# Mean nearest-neighbour distance of ZrS2 (CdI2 type) as a function of share of Zr replaced by Pt

Target: a mean nearest-neighbour distance of 2.40 Å for ZrS2 (CdI2 type), within 0.01 Å. Setting varied: share of Zr replaced by Pt. Method: rev-vdW-DF2 in VASP. The data set covers 0, 33.3, 66.7 and 100 % and no other settings.

Run 1 is at 0 %. The result is 2.57 Å. The first run used a setting at one end of the range. Its result was too high. Only settings on one side are left. The next run uses 66.7 % and gives 2.43 Å.

The last step helped, but not enough. Next is 100 %. It gives 2.40 Å. This is within the tolerance. The search ends here.